### Pressure and the lattice parameter a of RuPbO4 (Cmmm)

In this example, runs with MACE-MPA-0 in MACE are made at different settings of pressure until the lattice parameter a of RuPbO4 (Cmmm) lies within 0.01 Å of 6.81 Å. The setting can take only the values 0, 4, 8 and 12 GPa, and each run uses one of these.

The first run, at 0 GPa, gives 6.88 Å.

The current value is too high, and pressure usually shortens the lattice parameters. Accordingly, 4 GPa is chosen next. It gives 6.81 Å.

This meets the target of 6.81 Å within the tolerance. The search is complete.